The aim is to determine the biaxial strain in the (0001) plane at which the volume per atom of BaSr2Ti3O9 (P-3m1) reaches 12.12 Å³ to within 0.04 Å³. The question is addressed through calculations with rigid-ion Morse in LAMMPS. Runs were possible at -2, -1, 0, +1 and +2 % only, and the discussion below is confined to these settings.

At 0 %, the initial calculation yields a value of 12.33 Å³.

At −1 %, the calculation gives 12.14 Å³. This setting was selected because the preceding value was too high and because stretching a crystal usually gives it more volume.

The deviation from the target is within the tolerance. The search is accordingly complete after two runs.